Which of the crystals of three elements has the required longitudinal speed of sound?

Worked exercise: from a list of 8 crystals of three elements, identify one with a longitudinal speed of sound of 3.937 km/s, give or take 0.100 km/s. The calculations use PET-OMat-S in UPET and are done one by one. For each candidate the mean nearest-neighbour distance has been calculated before, and the values are listed in the table.

| candidate | structure | mean nearest-neighbour distance (Å) |
|---|---|---|
| VSnS4 | Cmmm | 2.4064 |
| Zn3Te2S | P3m1 | 2.5166 |
| B4PN3 | Amm2 | 1.6314 |
| Ta3SiC4 | P-43m | 1.9891 |
| VCrAs2 | P-3m1 | 2.5063 |
| Ni2AgAu | C2/m | 2.6799 |
| K2ReCl6 | Fm-3m | 2.6385 |
| TaMoO4 | Cmmm | 2.0200 |

Previous results for crystals of three elements suggest that a larger mean nearest-neighbour distance generally accompanies a lower longitudinal speed of sound. The choice of candidate is guided by this. For the first candidate, K2ReCl6, we obtain a longitudinal speed of sound of 2.452 km/s. That is too low, so we turn to a crystal with a smaller mean nearest-neighbour distance: VCrAs2, whose mean nearest-neighbour distance is 2.5063 Å. It gives 4.781 km/s. A linear estimate from the last two results points to a mean nearest-neighbour distance of roughly 2.5542 Å. Among those not yet tried, Zn3Te2S lies nearest with 2.5166 Å, and we obtain 3.970 km/s. This is the crystal that meets the target of 3.937 km/s, and we stop after three runs.